Question: for which strain along [0001] under uniaxial stress is the transverse strain of MgSiO3 (R-3) equal to -0.230 %, within 0.020 %? I settle it with calculations at the PET-OMat-S level in UPET 0.3.1. Only the following settings can be computed: -2, -1, +1 and +2 %.

At +1 % I obtain -0.118 %. With the value too high, I use the fact that a crystal that is stretched in one direction usually shrinks across it and pick +2 % next. This gives -0.227 %. That is close enough to the target of -0.230 %, and I stop.